Which share of Zr replaced by Hf gives ZrSiS (P4/nmm) a volume per atom of 16.394 Å³, within 0.020 Å³? We address this with PBEsol calculations in VASP 6.6.1. Calculations are available only at 0, 25, 50, 75 and 100 %.

The initial setting is 0 %. It yields 16.604 Å³. Starting from the end of the range gives a value that exceeds the target. All remaining settings lie on one side. The next choice is 50 %, giving 16.381 Å³. The target, 16.394 Å³, is thus met within the tolerance. In total the search took two runs.